**Locating a wanted ionisation energy among films with (100) faces that contain oxygen**

Among 11 films with (100) faces that contain oxygen, which one has an ionisation energy of 8.114 eV to within 0.200 eV? I find out by calculating candidates one by one with PBEsol, in VASP.

Earlier calculations give the following values of band gap for the candidates.

```
candidate,crystal structure,film,band gap (eV)
Sr2ScVO6(100),I4/m,5.5 Å,2.06
RbTlO(100),P4/nmm,10.2 Å,0.70
CsNa3O2(100),C2/m,20.1 Å,1.32
La2AlGaO6(100),I4/m,10.8 Å,3.30
Li2ScInO4(100),I-4m2,8.5 Å,2.61
AlIn2Cu3O6(100),C2/m,15.2 Å,0.43
CuBiSeO(100),P4/nmm,7.8 Å,0.45
SiO2(100),rutile,12.6 Å,4.66
Mg2Si2SeO5(100),–,"12 Å, Se at the surface",0.68
LaGaO3(100),–,"8 Å, O at the surface",2.66
ZrTiO4(100),Pmma,3.9 Å,2.87
```

For films with (100) faces that contain oxygen, earlier results show that a higher ionisation energy mostly comes with a larger band gap. This guides my choice among the candidates.

Beginning with RbTlO(100), I get 3.463 eV. To bring the value up I take SiO2(100), whose band gap of 4.66 eV is larger. It yields 8.582 eV. To bring the value down I take La2AlGaO6(100), whose band gap of 3.30 eV is smaller. It yields 6.221 eV. The search ends without a match. From the results so far and the rule that guided the search, the wanted crystal should have a band gap between 3.30 eV and 4.66 eV, but none of the untried candidates falls in that range. The closest result was that of SiO2(100), at 8.582 eV.